# Locating the uniaxial strain along z that yields the required volume per atom in Al (fcc)

The aim is to find the uniaxial strain along z at which the volume per atom of Al (fcc) reaches 16.39 Å³, to within 0.02 Å³. This is determined from calculations with r2SCAN in the unnamed code. The settings open to calculation are limited to 0, +0.5, +1, +1.5, +2, +2.5 and +3 %.

At 0 %, the first calculation gives 15.92 Å³.

At this stage the result is too low. It is known that stretching a crystal usually gives it more volume, so the search moved to +1 %, which gave 16.08 Å³.

A linear estimate from the last two runs puts the target at roughly +2.94 %. The closest setting available is +3 %, and it gives 16.40 Å³.

This meets the target within the tolerance, so the search is complete after three runs.

Below is the full set of runs, listed in the order performed.

```
strain (%)  volume per atom (Å³)
0                          15.92
1                          16.08
3                          16.40
```